## Finding the biaxial strain in the (10-10) plane that gives Ga6As5P (P3m1) the mean nearest-neighbour distance we want

Our task is to find the biaxial strain in the (10-10) plane at which Ga6As5P (P3m1) has a mean nearest-neighbour distance of 2.4074 Å, within 0.0020 Å. We shall do this by running PET-OMAD-S+D3(BJ) calculations in UPET. You cannot pick any setting you like, though. A run can be carried out at -2.4, -1.2, 0, +1.2 and +2.4 % only.

A first run at −1.2 % returns 2.3854 Å. So far the value is too low. Since stretching a crystal usually moves its atoms apart, the next setting to try is 0 %, which gives 2.3992 Å. Using a linear estimate based on the last two runs, the target should lie at about +0.7 %. We try +1.2 %, the nearest available setting, which gives 2.4065 Å. This lies within the tolerance, so the search is finished after three runs.